**Tuning the minimum optical phonon frequency of BN (P6_3/mmc) by pressure**

Search over pressure for BN (P6_3/mmc). Target minimum optical phonon frequency: 65.9 cm⁻¹ within 2.0 cm⁻¹. Each run is an r2SCAN+rVV10 calculation in VASP 6.6.1. Calculations can be done for 0, 2, 4 and 8 GPa and for no other settings.

The search starts at 4 GPa, which gives 76.2 cm⁻¹.

The value lies above the target. A second run at 8 GPa should show the direction. It gives 92.5 cm⁻¹.

Drawing a straight line through the two latest runs points to about 1.5 GPa. So the next run is at 2 GPa, which gives 66.4 cm⁻¹.

This is close enough. The search is complete after three runs.